To identify which of 10 crystals of space group Pmm2 has a density of 4.6 g/cm³ within 0.4 g/cm³, we calculate the candidates one at a time with PBEsol in Quantum ESPRESSO 7.5.

We list the known mean atomic mass of all candidates below.

| candidate | mean atomic mass (u) |
|---|---|
| Ca2ScNbO6 | 31.40 |
| Si2GeSn | 61.88 |
| Zr2HfTiN4 | 58.10 |
| HfVSiGe | 82.54 |
| GeSnPb2 | 151.44 |
| Na2Zn2TeC | 52.73 |
| Hf2TaNbN4 | 85.86 |
| CuAuICl | 105.72 |
| Zr3Ta3Sn2 | 131.74 |
| InAu3 | 176.43 |

For crystals of space group Pmm2, earlier results link a higher mean atomic mass to a higher density in most cases, which directs the search.

1. Starting with Hf2TaNbN4, we find a density of 13.1 g/cm³.
2. Being above the target, this points to a crystal with a lower mean atomic mass, and Ca2ScNbO6, at 31.40 u, yields 4.0 g/cm³.
3. Being below the target, this points to a crystal with a higher mean atomic mass, and Na2Zn2TeC, at 52.73 u, yields 4.2 g/cm³.

With this result, the search finds the crystal that matches the target of 4.6 g/cm³.